Which of 14 films with (001) faces that contain oxygen has an ionisation energy of 1.984 eV, within 0.200 eV? Calculations with HSE06 in the unnamed plane-wave code are run for one candidate at a time.

Earlier calculations give the band gap of each candidate. The values are listed below.

| candidate | crystal structure | film | band gap (eV) |
|---|---|---|---|
| Ag2SO3(001) | P2_1/c | 9.4 Å | 3.793 |
| Nb2Cu3O8(001) | P-1 | 17.3 Å | 2.970 |
| Li2O(001) | Pnma | 8.7 Å | 3.828 |
| NbGaO4(001) | P2/c | 4.9 Å | 4.313 |
| GaBiO3(001) | Pcca | 19.8 Å | 3.048 |
| SrCoGe2O6(001) | C2/c | 7.9 Å | 3.991 |
| BaMoO4(001) | I4_1/a | 6.3 Å | 5.663 |
| Bi2SO2(001) | Pnnm | 9.5 Å | 1.284 |
| Sr3SiO(001) | Pnma | 10.6 Å | 0.457 |
| Mg4VO5(001) | I4/m | 6.4 Å | 1.540 |
| Ag2SeO4(001) | Fddd | 6.3 Å | 3.115 |
| ScVO4(001) | I4_1/a | 7.9 Å | 4.040 |
| LaBiO4(001) | C2/c | 6.2 Å | 2.359 |
| SiO2(001) | rutile | 9.4 Å | 4.516 |

Among films with (001) faces that contain oxygen, the band gap and the ionisation energy mostly rise together, according to earlier results. The search uses this relation. The first candidate is LaBiO4(001). Its ionisation energy comes out as 6.489 eV. Since the result is too high, a candidate with a smaller band gap is chosen. Sr3SiO(001) has a band gap of 0.457 eV and gives 1.989 eV. This crystal meets the target of 1.984 eV within the tolerance. Two runs were needed in total.